Here's a search for the strain along [010] under uniaxial stress at which MgSiO3 (Cmcm) has a density of 3.98 g/cm³ (tolerance 0.01 g/cm³). All runs are WC, done in SIESTA. Runs are limited to -1, 0, +1 and +2 %, and no other settings are available.

First run: 0 %, giving 4.04 g/cm³.

The current value is too high, and stretching a crystal usually lowers its density. That makes +2 % the sensible next step. It gave 3.98 g/cm³. This one is inside the tolerance, which ends the search.